Using PBEsol in VASP, we calculate the volume per atom of 13 crystals that contain rubidium one by one until one comes within 1.00 Å³ of 13.77 Å³. The table below gives the mean atomic mass of each candidate, which is known beforehand.

```
candidate,mean atomic mass (u)
RbSn2As3O12 (R-3),41.09
RbYO2 (R-3m),51.59
Cs3RbLi2In2F12 (R3m),47.78
Rb2CO3 (P6_3/mcm),38.49
CsRb2Cl3 (P-3m1),68.37
RbFe2O6 (Fd-3m),32.57
RbHg2 (Imma),162.22
RbLaMg4As4 (P2/m),62.13
Rb6TeSe2 (Immm),88.71
RbScS2 (R-3m),48.64
RbKAl2H8 (Cmmm),15.55
Rb2GeSnI6 (P4/mmm),112.37
RbIn3C5 (Amm2),54.44
```

To choose among the candidates, we lean on earlier results for crystals that contain rubidium. In those, a higher mean atomic mass mostly came with a larger volume per atom. The first candidate is RbScS2, and its volume per atom comes out as 23.54 Å³. That is too high. The next candidate, RbKAl2H8, has a lower mean atomic mass (15.55 u) and gives 11.84 Å³. A straight line through the last two results puts the target at a mean atomic mass of about 21.01 u. Of the candidates left, RbFe2O6 comes nearest (32.57 u), and it gives 12.31 Å³. That is too low, so we pick a crystal with a higher mean atomic mass next: Rb2CO3, whose mean atomic mass is 38.49 u. It gives 16.95 Å³. After four runs, the search ends without a hit. The results and the search rule point to a mean atomic mass between 32.57 u and 38.49 u for the crystal we are after, and no candidate left on the list sits there. Closest result: RbFe2O6, with 12.31 Å³.